Among 15 crystals that contain zinc, the search looks for a band gap of 3.843 eV, within 0.100 eV. Each candidate receives its own calculation with TASK in GPAW. A separate method, r2SCAN, supplies the relaxed crystal structures used here. The candidates and their known mean atomic masses are as follows.

| candidate | mean atomic mass (u) |
|---|---|
| ZnO (rock salt) | 40.69 |
| Mg3ZnO4 (Cmmm) | 25.29 |
| Zn4SeS3 (Pmm2) | 54.58 |
| MgZn3SeS3 (Pm) | 49.45 |
| Mg4ZnSe2S3 (Imm2) | 41.67 |
| ZnGeAs2 (I-42d) | 71.96 |
| MgZn5Te5S (P3m1) | 85.11 |
| Mg5ZnO6 (P4/mmm) | 23.57 |
| ZnS (zinc blende) | 48.72 |
| ZnTe (wurtzite) | 96.49 |
| Mg7Zn2CdSe4S6 (P1) | 46.08 |
| ZnO (wurtzite) | 40.69 |
| Zn2SiGeP4 (I-4) | 44.42 |
| Zn2TeSe (P3m1) | 84.33 |
| K4ZnAs2 (R-3m) | 53.09 |

Earlier results for crystals that contain zinc show that those with a higher mean atomic mass mostly have a smaller band gap. This guides the choice of candidates. Mg4ZnSe2S3 comes first and gives 4.507 eV. That is too high, so the next candidate has a higher mean atomic mass: Zn4SeS3, with a mean atomic mass of 54.58 u. It gives 3.415 eV. A straight line through the last two results reaches the target at a mean atomic mass near 49.52 u. Nearest among those left is MgZn3SeS3 (49.45 u), with a result of 3.711 eV. The last two results, joined by a straight line, point to a mean atomic mass of about 47.16 u. Mg7Zn2CdSe4S6 (46.08 u) lies nearest and gives 4.029 eV. Too high. A candidate with a higher mean atomic mass follows, namely ZnS at 48.72 u, and yields 3.814 eV. This crystal meets the target of 3.843 eV, so no further candidate follows.